A target ionisation energy among films with (010) faces

The task is to find, among 11 films with (010) faces, one with an ionisation energy of 7.492 eV, give or take 0.100 eV. Each candidate is calculated in turn with rSCAN in VASP 6.6.1. A separate method, PBE, was used to relax the structures first. Each candidate's band gap is already known from past calculations. The table gathers them in one place.

\begin{tabular}{lrrr}
\hline
candidate & crystal structure & film & band gap (eV) \\
\hline
ZrHfO4(010) & – & 10 Å, O at the surface & 3.77 \\
TiSiO4(010) & Cmmm & 12.7 Å & 1.42 \\
Si2GeN4(010) & P2\_1/m & 7.5 Å & 1.20 \\
Sb2Te2Se(010) & Pm & 10.5 Å & 0.35 \\
GeSnTeS(010) & Cm & 8.4 Å & 0.99 \\
AlGa2P2N(010) & Cm & 7.3 Å & 2.04 \\
ZrHfSeO3(010) & – & 10 Å, Se at the surface & 2.20 \\
HfO2(010) & Pca2\_1 & 10.1 Å & 3.94 \\
Pb5SeS4(010) & C2/m & 4.3 Å & 2.00 \\
Si3Ge(010) & Imm2 & 19.3 Å, H-capped & 0.65 \\
Y2O3(010) & Pbcn & 11.6 Å & 3.31 \\
\hline
\end{tabular}

The choice of candidates draws on a trend seen in films with (010) faces. There, a larger band gap mostly goes with a higher ionisation energy.

1. First up is AlGa2P2N(010), with a result of 5.843 eV.
2. This is below the target. A candidate with a larger band gap should help, and ZrHfO4(010) has one, at 3.77 eV. Its result is 7.436 eV.

This crystal is the one the search was looking for.